We sought the strain along [11-20] under uniaxial stress at which ReMoSe2S2 (P-6m2) had a density of 7.72 g/cm³, within 0.01 g/cm³, and answered the question with PBE+D3(BJ) in GPAW. Only the settings -1.5, -0.75, 0, +0.75 and +1.5 % were open to calculation.

A first run was made at 0 %. It gave 7.78 g/cm³. So far the result had been too high. It is known that stretching a crystal usually lowers its density. The search therefore moved to +0.75 %, and this gave 7.75 g/cm³. A straight line through the last two runs reached the target at about +1.50 %. The nearest available setting was +1.5 %, which gave 7.72 g/cm³. The result was therefore close enough to the target of 7.72 g/cm³, and no further runs were made.